This section searches for the biaxial strain in the (001) plane that gives NbAlCuRu (Pmmm) a density of 8.29 g/cm³, within 0.01 g/cm³, using PBEsol in Quantum ESPRESSO 7.5. Runs are limited to 0, +0.8, +1.6 and +2.4 %, and no other setting can be chosen.

Our first setting is +0.8 %. The result is 8.21 g/cm³.

So far the result is too low, and stretching a crystal usually lowers its density. The search therefore moves to 0 %, on the side that corrects this, and obtains 8.29 g/cm³. Since this is close enough to 8.29 g/cm³, within the tolerance, no further runs are needed. The search took two runs in total.